We want to know at which strain along [001] under uniaxial stress the mean nearest-neighbour distance of KLaTi2O6 (Amm2) comes to 2.082 Å, give or take 0.002 Å. The calculations were done with PBE in GPAW. I should say that runs are possible at -2, -1, 0, +1 and +2 % and at nothing in between.

The first run, at 0 %, gave 2.072 Å. That is too low, and from one run alone it isn't clear which way to go, so the second run was at -1 %. It gave 2.081 Å. That meets the target within the tolerance, so there was no need to go further. In all, the search used two runs.